The target is a volume per atom of 15.546 Å³ for PtIrGe2 (Pmn2_1), within 0.050 Å³. The setting to vary is pressure. Each run uses PET-OMat-S in UPET. The settings at which a calculation may be performed are restricted to 0, 3, 6, 9 and 12 GPa.

The first run is at 0 GPa. It gives 16.366 Å³. So far the result was too high. It is known that pressure lowers the volume per atom. That pointed to 6 GPa as the next setting. The run gave 15.797 Å³. The last two runs give a straight line. That line hits the target at roughly 8.6 GPa. So the next run is at 9 GPa. It yields 15.555 Å³. This result is within the tolerance. In total the search used three runs.